### Finding the biaxial strain in the (0001) plane that gives Hg2SeS (P3m1) the minimum optical phonon frequency we want

At which biaxial strain in the (0001) plane does Hg2SeS (P3m1) reach a minimum optical phonon frequency of 19.99 cm⁻¹, within 0.70 cm⁻¹? We answer that by running WC calculations in SIESTA. We can only run it at -3, -2, -1 and 0 %, so those are the settings to pick from.

Our first run is at 0 %, and it comes out at 21.57 cm⁻¹. Too high on the first try, and that was at the end of the range, so there is nothing further in that direction. We go to -1 %, which comes out at 21.52 cm⁻¹. We're getting closer, but we need to go further. At -2 % we get 18.14 cm⁻¹. Neither -2 % nor -1 % gets within the tolerance of the target, even though 19.99 cm⁻¹ falls between their results and there is no setting in between. Of the two, -1 % comes closest, at 21.52 cm⁻¹. Drawing a line between them, we'd expect to reach the target near -1.5 %.